InP (wurtzite) and the biaxial strain in the (10-10) plane needed for a target band gap

At which biaxial strain in the (10-10) plane does the band gap of InP (wurtzite) reach 0.542 eV, within 0.005 eV? Calculations with LDA in GPAW with local orbitals answer this. A prior relaxation with HSE06 fixes the crystal structures used here. Each candidate setting must come from this list: -2.4, -1.6, -0.8 and 0 %.

The first run, at -0.8 %, gives 0.500 eV. We are below the target but cannot yet tell which way to move, so the next run uses -2.4 % and returns 0.556 eV. The target lies between the results at -2.4 % and -0.8 %, so we try -1.6 % in between. It gives 0.533 eV. No setting meets the target. The neighbours -2.4 % and -1.6 % bracket 0.542 eV, but both miss it by more than the tolerance allows. Of the two, -1.6 % comes closest with 0.533 eV, and a straight line between them crosses the target near -1.91 %.